Which biaxial strain in the (10-10) plane gives Si9Ge5 (R3m) a density of 3.287 g/cm³, within 0.020 g/cm³, is the question here, and calculations with PBE in the unnamed plane-wave code settle it. We restrict the runs to -3, -1.5, 0, +1.5 and +3 %, and no intermediate settings are computed.

The first run, at +3 %, gives 3.241 g/cm³. The current result is too low, and stretching a crystal usually lowers its density. The next run therefore uses +1.5 % and yields 3.317 g/cm³. Neither +1.5 % nor +3 % brings the result within the tolerance, although the target of 3.287 g/cm³ lies between their values. The search therefore reports +1.5 % as the closest, with 3.317 g/cm³, and estimates from a straight line between the two that the target lies at about +2.1 %.